## Search for a target density among crystals that contain sulfur

The aim is to find, among 16 crystals that contain sulfur, one with a density of 4.473 g/cm³ within 0.200 g/cm³. Candidates are calculated one after the other with WC in GPAW 26.7.0. The following table lists the mean atomic mass of each candidate, which is already available.

| candidate | mean atomic mass (u) |
|---|---|
| CdHg3S4 (P3m1) | 105 |
| MgCdS2 (P3m1) | 50 |
| Mg2Zn2SeS3 (Amm2) | 44 |
| TaCu3S4 (P-43m) | 62 |
| MgCdS2 (R-3m) | 50 |
| ZrSiS (P4/nmm) | 50 |
| Mg3HgSe2S2 (P3m1) | 62 |
| Na2Mg3P2S (P4/mmm) | 27 |
| KPH2SO3 (Cm) | 19 |
| ScPSe2S2 (C2) | 50 |
| NaCSN (R3m) | 20 |
| Zn3SeS2 (I-4m2) | 57 |
| AgGaS2 (I-42d) | 60 |
| AgGaS2 (R3m) | 60 |
| Zn3Hg3Se2S4 (P3m1) | 90 |
| Hg6SeS5 (P3m1) | 120 |

For crystals that contain sulfur, earlier results indicate that the density is mostly higher where the mean atomic mass is higher. The choice of candidates follows this.

For the first candidate, Zn3Hg3Se2S4, the density comes out as 6.411 g/cm³.

The result exceeds the target. The next candidate therefore has a lower mean atomic mass: Zn3SeS2 (57 u), which gives 4.653 g/cm³.

This result lies within the tolerance, so this crystal is the one looked for.